**Setting the electron affinity of B2PN (single layer) with the strain along a shortest lattice vector under uniaxial stress: a worked example**

Here is our question. At which strain along a shortest lattice vector under uniaxial stress does the electron affinity of B2PN (single layer) reach 2.97 eV, within 0.01 eV? We answer it with LAK calculations in VASP. Keep in mind how the structures were prepared. They were relaxed earlier with PBE. Keep in mind that only a few settings are available. They are -1.6, -0.8, 0, +0.8 and +1.6 %.

At -0.8 %, the first calculation yields 2.90 eV.

This value is too low. One run does not tell us which way to go. So we make a second run at -1.6 %, which gives 2.88 eV.

A straight line through the two latest points crosses the target at roughly +2.00 %. So we go to +1.6 %, the nearest setting. This gives 2.97 eV.

This value lies within the tolerance. The search ends after three runs.